Our target is a mean nearest-neighbour distance of 2.025 Å for ZrHf2VO8 (Cmmm), with a tolerance of 0.002 Å. The quantity to vary is the biaxial strain in the (001) plane. Calculations are done with vdW-DF in SIESTA. Only the settings -3.6, -2.4, -1.2 and 0 % are available for the calculations.

Start with a run at 0 %. This gives 2.038 Å.

Physics helps here: stretching a crystal usually moves its atoms apart. The current value is too high. So we move to -1.2 %. Its result is 2.025 Å. That completes the search. The answer is -1.2 %, with a value of 2.025 Å, after two runs.